The biaxial strain in the (001) plane is sought at which Ga2O3 (C2/m) has a band gap of 4.19 eV, within 0.01 eV, using calculations with HSE06@PBE in GPAW 26.7.0. The calculations start from structures relaxed earlier with r2SCAN. No settings other than -3, -2, -1 and 0 % were accessible to the calculations.

The first run, at 0 %, gives 4.09 eV. The first run, at the extreme end of the available settings, gives a value below the target, so only the settings on one side remain. The next is -2 %, which gives 4.28 eV.

A linear estimate from the last two runs puts the target near -1.1 %. The closest setting available is -1 %, which gives 4.19 eV. The result meets the target of 4.19 eV within the tolerance, so the search stops here.

In order of execution, the runs are as follows.

| strain (%) | band gap (eV) |
|---|---|
| 0 | 4.09 |
| -2 | 4.28 |
| -1 | 4.19 |